At which pressure does the mean nearest-neighbour distance of CoCu5Sn2 (Pmm2) reach 2.595 Å, to within 0.002 Å? Calculations with PBE in the unnamed code can answer that. Here the choice is restricted: a run can be set up at 0, 2.5, 5 and 10 GPa, but nowhere else.

A first calculation is made at 0 GPa. It returns 2.606 Å.

The result so far is too high, and physics points the way: pressure usually brings the atoms closer together. Moving accordingly to 2.5 GPa gives 2.595 Å.

With that, the target of 2.595 Å is met within the tolerance after two runs.